The target is a lattice parameter c of 7.7577 Å for TaO2F (P4_2/mmc), with a tolerance of 0.0030 Å. We vary the pressure and compute each setting with PBE in Quantum ESPRESSO 7.5. The setup permits runs at 0, 1.5, 3, 4.5 and 6 GPa. No intermediate or further settings enter the calculation.

We start at 0 GPa and obtain 7.7669 Å. So far the value is too high. We know that pressure usually shortens the lattice parameters. The next run therefore uses 3 GPa and returns 7.7330 Å. From a linear estimate through the last two points, the target lies at about 0.8 GPa. At the nearest setting, 1.5 GPa, we find 7.7497 Å. Neither 0 GPa nor 1.5 GPa gives a result within the tolerance, although the target of 7.7577 Å lies between them and no setting exists in between. The closer of the two is 1.5 GPa with 7.7497 Å. Drawing a straight line between both results, we estimate 0.8 GPa.